**Which of the films with (11-20) faces has the desired ionisation energy?**

The question is which of 12 films with (11-20) faces has an ionisation energy of 4.64 eV, within 0.04 eV. The ionisation energy was calculated for one candidate at a time, with PBE in GPAW 26.7.0 with local orbitals. The crystal structures had been relaxed with PBEsol before these calculations.

The band gap of each candidate is known from earlier calculations and is listed below.

| candidate | crystal structure | film | band gap (eV) |
|---|---|---|---|
| Ga2AsP(11-20) | R3m | 3.9 Å | 1.765 |
| Al2GaP3(11-20) | P3m1 | 7.7 Å | 1.349 |
| HgS(11-20) | wurtzite | 4.2 Å | 1.650 |
| In2SbP(11-20) | P3m1 | 8.7 Å | 1.160 |
| SnPbSe2(11-20) | R-3m | 4.3 Å | 1.243 |
| TiSi3C4(11-20) | P3m1 | 6.3 Å | 0.969 |
| CdPbTe2(11-20) | R-3m | 8.8 Å | 0.596 |
| In3SbAs2(11-20) | P3m1 | 4.4 Å | 1.436 |
| ZnBeS2(11-20) | R3m | 9.0 Å | 2.992 |
| NaBiSe2(11-20) | R3m | 7.4 Å | 1.487 |
| NaBiS2(11-20) | – | 8 Å, Bi at the surface | 1.810 |
| Cd2AsI(11-20) | R3m | 6.7 Å | 1.473 |

As a guide, earlier results for films with (11-20) faces suggest that a larger band gap usually goes with a higher ionisation energy, and candidates are chosen on that basis. For the first candidate, Al2GaP3(11-20), the ionisation energy comes out as 5.56 eV. The value is too high. Moving to a smaller band gap, the next candidate was TiSi3C4(11-20), with 0.969 eV, and it gave 4.88 eV. A linear estimate from the last two points places the target near a band gap of 0.835 eV. The closest remaining candidate is CdPbTe2(11-20), at 0.596 eV, which yielded 4.63 eV. This crystal is accordingly the one that was being looked for, and no further candidates need to be examined.